We want the strain normal to the plane of Cs2NaInCl6 (Fm-3m) to be -0.66 %, give or take 0.07 %. The setting we change is the biaxial strain in the (001) plane. Each run is a PET-OMAD-S+D3(BJ) calculation in UPET. Pick from -1.6, -0.8, +0.8 and +1.6 %. Those are the only settings we can run.

The first run, at +0.8 %, gives -0.37 %. The last value was too high. Since a crystal that is stretched in a plane usually gets thinner across it, the right move is toward +1.6 %. The result there is -0.70 %. The run at +1.6 % gives -0.70 %, which meets the target. The search took two runs.